At which biaxial strain in the (0001) plane does the volume per atom of LaAuGe (P6_3mc) come to 23.712 Å³, within 0.030 Å³? We settle this by calculations with r2SCAN in the unnamed plane-wave code. Calculations are available only at the following settings: -1.5, -0.75, 0, +0.75 and +1.5 %.

Starting at 0 %, the result is 23.911 Å³. The value so far is too high. Since stretching a crystal usually gives it more volume, the next setting to try is −0.75 %, which gives 23.814 Å³. Following a straight line through the previous two results leads to about −1.54 %, so the next run is at −1.5 %. It gives 23.696 Å³. The result lies within the tolerance of the target value, so no further runs are needed.